## A target ionisation energy among films with (010) faces

Which of these 11 films with (010) faces has an ionisation energy of 6.2 eV, within 0.1 eV? We calculate the ionisation energy one candidate at a time with HSE06 in VASP. The crystal structures were relaxed beforehand with PBEsol, a different method from the one used here.

Earlier calculations give the band gap of each candidate. The table below lists them.

<table>
<tr><th>candidate</th><th>crystal structure</th><th>film</th><th>band gap (eV)</th></tr>
<tr><td>ZrHfO4(010)</td><td>–</td><td>7 Å, O at the surface</td><td>5.13</td></tr>
<tr><td>Cd2BiAs(010)</td><td>–</td><td>8 Å, Bi at the surface</td><td>0.71</td></tr>
<tr><td>Bi4Te3S3(010)</td><td>Cm</td><td>8.4 Å</td><td>1.47</td></tr>
<tr><td>InBr(010)</td><td>Cmcm</td><td>6.0 Å</td><td>3.03</td></tr>
<tr><td>AlIn2SbAs2(010)</td><td>Imm2</td><td>4.3 Å</td><td>1.68</td></tr>
<tr><td>In3Sb2As(010)</td><td>Imm2</td><td>20.3 Å</td><td>0.81</td></tr>
<tr><td>Mg3ZnO4(010)</td><td>C2/m</td><td>4.5 Å</td><td>2.07</td></tr>
<tr><td>HfSnS3(010)</td><td>Pnma</td><td>5.5 Å</td><td>2.39</td></tr>
<tr><td>CuAgS(010)</td><td>Cmcm</td><td>13.5 Å</td><td>1.14</td></tr>
<tr><td>Si2N2O(010)</td><td>Cmc2_1</td><td>5.5 Å</td><td>4.05</td></tr>
<tr><td>LaYSc2O6(010)</td><td>Cm</td><td>3.5 Å</td><td>4.24</td></tr>
</table>

We can use what is known for films with (010) faces. In earlier results, those with a larger band gap mostly had a higher ionisation energy, so that is how we pick.

The first candidate is InBr(010), and its ionisation energy comes out as 5.3 eV. Too low. We move to a larger band gap and take LaYSc2O6(010), with 4.24 eV, which gives 6.1 eV. This is the crystal we were after, found after two runs.